Among 12 single layers, which has an in-plane Young's modulus of 33.6 N/m? We accept a deviation of 3.0 N/m. The in-plane Young's modulus comes from PW91 calculations in SIESTA, one candidate at a time. We already know the mean nearest-neighbour distances from earlier calculations. They are:

\begin{tabular}{lr}
\hline
candidate & mean nearest-neighbour distance (Å) \\
\hline
SnO & 2.176 \\
HfSeS & 2.604 \\
GeO & 1.956 \\
GeTe & 2.773 \\
PbI2 & 3.286 \\
YTeI & 3.061 \\
ScTeI & 2.923 \\
CaO & 2.351 \\
MoSeS & 2.487 \\
PbCl2 & 2.956 \\
BiSbTe2Se & 3.030 \\
GeSe & 2.585 \\
\hline
\end{tabular}

Earlier results for single layers link the two properties: a larger mean nearest-neighbour distance usually means a lower in-plane Young's modulus. We use this to choose. YTeI is tried first. Its in-plane Young's modulus is 30.3 N/m. That is too low. So we take a crystal with a smaller mean nearest-neighbour distance: PbCl2, at 2.956 Å. It gives 15.9 N/m. The rule of thumb failed for PbCl2. Its result is further from the target, so mean nearest-neighbour distance is not the whole story. The search continues. Since the value is too low, the next candidate has a smaller mean nearest-neighbour distance. That is GeTe, with 2.773 Å. Its result is 40.9 N/m. With a straight line through the last two results, we expect the target near a mean nearest-neighbour distance of 2.826 Å. We take ScTeI (2.923 Å) and get 36.5 N/m. So this crystal is the one. The search took four runs.